**Finding a wanted density of states near the Fermi level among crystals of space group P-3m1 that contain selenium**

The task is to identify, from 12 crystals of space group P-3m1 that contain selenium, a crystal whose density of states near the Fermi level equals 0.20 states/eV per atom within 0.02 states/eV per atom. I proceed candidate by candidate, calculating the density of states near the Fermi level with LDA in FLEUR. The crystal structures used here had previously been relaxed with rev-vdW-DF2. For each candidate the mean atomic mass is already known. It is listed in the following table.

```
candidate,mean atomic mass (u)
ZrPt2Se6,106.1
ReSnSe4,103.5
HfPtSe4,114.9
VSnSe2S2,65.3
Sn3Te2Se4,103.0
Ga2Ge2Se5,75.5
VSn2Se6,84.7
HfVSe2S2,75.2
ZrVSe2S2,60.7
VPt2Se6,101.7
NbVSe2S2,61.0
Hf3Te2Se4,123.0
```

My choice is guided by earlier results for crystals of space group P-3m1 that contain selenium, in which those with a higher mean atomic mass mostly show a lower density of states near the Fermi level. The first candidate is VPt2Se6, with a density of states near the Fermi level of 0.40 states/eV per atom. Too high. The next choice is therefore Hf3Te2Se4, with a higher mean atomic mass of 123.0 u. Its result is 0.20 states/eV per atom. This crystal is the one sought, and two runs were enough to find it.